For 10 crystals that contain aluminium, the question is which one has a formation energy of −0.12 eV/atom within 0.03 eV/atom. Runs use PBEsol with Quantum ESPRESSO, one crystal at a time. Candidates listed with their known mean atomic mass:

| candidate | structure | mean atomic mass (u) |
|---|---|---|
| Hf5NbAl2C4 | P3m1 | 90.61 |
| Al5BN6 | P3m1 | 19.15 |
| AlIn2P2N | Pm | 55.43 |
| CaAlSbS | R3m | 55.22 |
| YAlIn2N4 | Cmmm | 50.19 |
| AlGa3Sb4 | Cc | 90.40 |
| AlCuSe2 | I-42d | 62.12 |
| Al3GaInB3N8 | Pm | 25.62 |
| AlIn4Sb2As3 | R3m | 95.45 |
| AlSb | NiAs type | 74.37 |

Among crystals that contain aluminium, a higher mean atomic mass has mostly gone with a higher formation energy in earlier results. The choice of the next candidate relies on this, within crystals that contain aluminium only.

The search begins with Al5BN6, whose formation energy comes out at −1.31 eV/atom.

The result falls short of the target. Next is Hf5NbAl2C4, whose mean atomic mass is higher at 90.61 u, and it gives −0.82 eV/atom.

Too low: the search moves to a higher mean atomic mass, choosing AlIn4Sb2As3 (95.45 u). The result is −0.14 eV/atom.

This crystal is the one that was looked for. No further candidates are checked.